This search uses PW91 in SIESTA to find out at which pressure the density of states near the Fermi level of Ti2InN (P6_3/mmc) comes to 0.539 states/eV per atom, within 0.005 states/eV per atom. The structures used here had been relaxed beforehand with a different method, PBEsol. For this, the options are 0, 3, 6, 9 and 12 GPa, with nothing outside that list.

Run one is at 12 GPa and comes out at 0.463 states/eV per atom. Run one used an extreme setting, and its value was too low. That leaves settings on one side only, and 9 GPa comes next, giving 0.484 states/eV per atom. By a linear estimate from the last two points, the target sits at about 1.1 GPa. The run at 0 GPa, the closest available, gives 0.570 states/eV per atom. The last two runs, joined by a straight line, suggest about 3.2 GPa. At 3 GPa, the nearest setting on offer, the result is 0.537 states/eV per atom. Close enough to 0.539 states/eV per atom, so no further runs are needed.